Finding the biaxial strain in the (0001) plane that gives YB2 (P6/mmm) a target density

Goal of this workflow: a density of 4.878 g/cm³ (within 0.009 g/cm³) for YB2 (P6/mmm), reached by adjusting the biaxial strain in the (0001) plane. Each run is a PET-OMat-S calculation in UPET. Only the following settings are available for runs: 0, +0.8, +1.6 and +2.4 %.

At 0 %, the first calculation comes out at 5.060 g/cm³.

The current result is too high. It is known that stretching a crystal usually lowers its density, so the search continues with +0.8 %. This gives 4.998 g/cm³.

From the last two runs, a linear estimate lands at about +2.35 %. The closest setting we have is +2.4 %. There the value is 4.878 g/cm³.

Since the value is within the tolerance, the workflow stops at this point.